Among 10 crystals that contain magnesium, we seek one with a band gap of 5.346 eV ± 0.080 eV, computing candidates in turn with HSE06 using the unnamed code. Geometries come from an earlier relaxation with PBE.

For guidance, the mean atomic mass of each candidate is listed:

| candidate | mean atomic mass (u) |
|---|---|
| Mg4SiGeO8 (I-4) | 23.28 |
| Mg4Sb2O9 (P-3c1) | 32.32 |
| Mg3CdGe4O8 (Pm) | 37.74 |
| Li2MgMn3O8 (R-3m) | 23.64 |
| BaMgSeO (Pm) | 64.15 |
| Mg3Zn2O5 (Immm) | 28.37 |
| Mg3Sb2 (Pn-3m) | 63.29 |
| Mg2SnO4 (spinel) | 33.05 |
| MgZnSe2 (P3m1) | 61.91 |
| Mg4Bi2O9 (P-3c1) | 43.94 |

Earlier results for crystals that contain magnesium show that a higher mean atomic mass mostly goes with a smaller band gap, which guides the choice. First, Mg3Zn2O5 is calculated: 4.249 eV. Since the value lies below the target, we turn to Mg4SiGeO8, whose mean atomic mass is lower at 23.28 u. It gives 5.334 eV. This is the crystal sought, found after two runs.